Problem: at which pressure does the lattice parameter c of ScPb2SbO6 (P4/mmm) reach 4.0674 Å, within 0.0030 Å? I answer this with PBE calculations in the unnamed code. For the calculations, I am limited to 0, 2, 4, 6 and 8 GPa.

I start at 0 GPa, which gives 4.1183 Å. So far the value is too high. From physics, pressure usually shortens the lattice parameters. I therefore continue with 4 GPa, and the result is 4.0829 Å. I draw a straight line through the last two results. It meets the target near 5.8 GPa, so I run at 6 GPa, the closest setting, and get 4.0667 Å. This satisfies the tolerance, so no further run is needed.